This report follows a search among 13 crystals that contain aluminium. The target is a formation energy of -0.3706 eV/atom within 0.0400 eV/atom, and we calculate each candidate with PBEsol in VASP 6.6.1. The candidates and their volumes per atom, known from earlier calculations, appear in the table.

```
candidate          volume per atom (Å³)
Al2InP3 (P3m1)                     22.0
ScAlSb2 (P4/mmm)                   24.2
NbAlCoRu (P4mm)                    13.6
Zr2AlB6 (R-3m)                      9.6
AlGa4In3P8 (Pm)                    22.0
YbAl2Sb2 (P-3m1)                   24.9
Al3Rh (P4/mmm)                     14.9
ScAl2InS6 (R3)                     19.1
Al5Ga3As4N4 (Cm)                   16.5
AlInAs2 (P-4m2)                    25.4
LuScAl2O6 (P-6m2)                  11.8
AlGa4In3As8 (R3m)                  24.8
Al2GaInAs2P2 (Cm)                  22.7
```

The search relies on earlier results for crystals that contain aluminium, in which a larger volume per atom mostly comes with a higher formation energy. First we calculate AlGa4In3As8 and obtain -0.2585 eV/atom. The result is too high, so we move to a crystal with a smaller volume per atom: ScAlSb2, with 24.2 Å³. It gives -0.3938 eV/atom. This is the crystal in question, and the search ends after two runs.